Working out the strain along [11-20] under uniaxial stress needed for a given band gap in Si3N4 (P31c)

We used GPAW 26.7.0 with HSE06@PBE to work out which strain along [11-20] under uniaxial stress gave Si3N4 (P31c) a band gap of 6.156 eV, allowing 0.004 eV either way. The geometries came from an earlier relaxation with PBE. Only the settings -2.4, -1.6, -0.8 and 0 % are admissible for the calculations.

The first run, at -2.4 %, gave 6.180 eV. That first run, at the outermost setting, gave a value that was too high. Nothing lay past it, so we went the other way to -1.6 %, and the result was 6.157 eV. So we had hit the target within the tolerance and stopped.